**Finding the strain along [001] under uniaxial stress that gives Nb6CoCu (Pm-3) the wanted uniaxial stress**

For Nb6CoCu (Pm-3), we look for the strain along [001] under uniaxial stress at which the uniaxial stress comes to 5.349 GPa, allowing 0.500 GPa either way. We use PBEsol in SIESTA 5.4.2 for each calculation. We can only run the calculations at the following settings: -1.6, -0.8, +0.8 and +1.6 %. Values in between are not available.

The calculation at -0.8 % comes first and gives -2.781 GPa.

Our result is too low, so we need to move the setting. We know that more stretching needs more tensile stress. That points us to +1.6 %, which gives 5.216 GPa.

Good, that lies within the tolerance of the target value. The search ends here.